Target: a band gap of 2.260 eV for VSe (Cmcm), tolerance 0.005 eV. Variable: strain along [010] under uniaxial stress. Calculations: HSE06 in VASP. Structural relaxation was done separately, with PBEsol, prior to these calculations. Calculations can be carried out for -1.5, 0, +1.5 and +3 % only, and at no other setting.

Run 1 at 0 %: 2.288 eV. The result is above the target. A second run at +1.5 % is needed to see which way to go, and it gives 2.257 eV. The result meets the target of 2.260 eV within tolerance. The search ends after two runs.